Which of 15 crystals that contain selenium has a formation energy of −1.28 eV/atom, within 0.04 eV/atom? To find out, the formation energy is calculated with PBEsol in GPAW 26.7.0, one candidate at a time.

What is known in advance is the mean atomic mass of each candidate, given in the following table.

| candidate | mean atomic mass (u) |
|---|---|
| Mg3Se2S (I-4m2) | 43.8 |
| Ge3SnSe2S2 (Pm) | 69.8 |
| MgZnSe2 (Fd-3m) | 61.9 |
| Li3TlSe2 (Cmme) | 63.9 |
| MnBiSe2I (C2/m) | 109.8 |
| NiCuSe2 (P3m1) | 70.0 |
| Mg3TeSe2 (P6_3mc) | 59.7 |
| Cd6Te3Se2S (C2/m) | 103.9 |
| In2Cu2Se3S (C2) | 78.2 |
| Zn3Te2Se (C222) | 88.4 |
| Sn2Pb2Se3S (I4/mmm) | 115.1 |
| Pt3SnTe2Se3S3 (Pm) | 107.7 |
| Ge4PbTe3Se2 (Cm) | 103.8 |
| Sb4Se3SI4 (Pm) | 105.3 |
| Al2Ga2Se3S3 (Cm) | 52.7 |

Earlier results for crystals that contain selenium show that those with a higher mean atomic mass mostly have a higher formation energy. This guides the choice of the next candidate.

The first candidate is Mg3TeSe2, with a formation energy of −1.07 eV/atom. The result lies above the target. We move to a crystal with a lower mean atomic mass, Mg3Se2S (43.8 u), and get −1.28 eV/atom. This is the crystal the search was looking for, found after two runs.